**Finding the thickness of a film with (11-20) faces that gives GaAlAs2 (R3m) a chosen ionisation energy**

The question is which thickness of a film with (11-20) faces gives GaAlAs2 (R3m) an ionisation energy of 5.497 eV, with a tolerance of 0.004 eV. Runs with HSE06@PBE in GPAW 26.7.0 settle it. The geometries rest on PBEsol, with which we relax each crystal before the calculations reported here. The calculations cover only the settings 4, 8, 12 and 16 Å.

The first run, at 16 Å, gives 5.485 eV. The search begins at one end of the available settings. The result lies below the target, which points the search inward. The run with 12 Å follows and gives 5.496 eV. After two runs, the setting 12 Å yields 5.496 eV and so meets the target.